Among 12 crystals that contain oxygen, one with an elastic constant C13 of 68.1 GPa, within 5.0 GPa, was sought by calculating candidates in sequence with SIESTA 5.4.2 and WC. The mean nearest-neighbour distance of each candidate is known from earlier calculations and is listed in the following table.

```json
[
  {"candidate": "Sr2NbPbO6 (P4/mmm)", "mean nearest-neighbour distance (Å)": 2.214},
  {"candidate": "SnO (rock salt)", "mean nearest-neighbour distance (Å)": 2.529},
  {"candidate": "Sn2SeO3 (R-3m)", "mean nearest-neighbour distance (Å)": 2.229},
  {"candidate": "TiZn2PbO6 (R3)", "mean nearest-neighbour distance (Å)": 1.973},
  {"candidate": "ZnCdO2 (P-4m2)", "mean nearest-neighbour distance (Å)": 2.040},
  {"candidate": "NiO (P4_2/mmc)", "mean nearest-neighbour distance (Å)": 1.863},
  {"candidate": "BaAu2O2 (I4_1/amd)", "mean nearest-neighbour distance (Å)": 2.152},
  {"candidate": "Sr2ZrPbO6 (P4/mmm)", "mean nearest-neighbour distance (Å)": 2.248},
  {"candidate": "HfO2 (P4_2/mnm)", "mean nearest-neighbour distance (Å)": 2.079},
  {"candidate": "HfO2 (rutile)", "mean nearest-neighbour distance (Å)": 2.079},
  {"candidate": "Y2AuO4 (I4/mmm)", "mean nearest-neighbour distance (Å)": 2.178},
  {"candidate": "Na7AgO4 (R-3m)", "mean nearest-neighbour distance (Å)": 2.121}
]
```

Earlier results show a tendency among crystals that contain oxygen: a larger mean nearest-neighbour distance mostly goes with a lower elastic constant C13. This served as a guide for the choice.

I began with HfO2 (P4_2/mnm), which gave 160.3 GPa.

This is too high, so I turned to a crystal with a larger mean nearest-neighbour distance: Sr2ZrPbO6, whose mean nearest-neighbour distance is 2.248 Å. It gave 67.1 GPa.

Its value matches the target of 68.1 GPa within the tolerance, so this is the crystal I was looking for.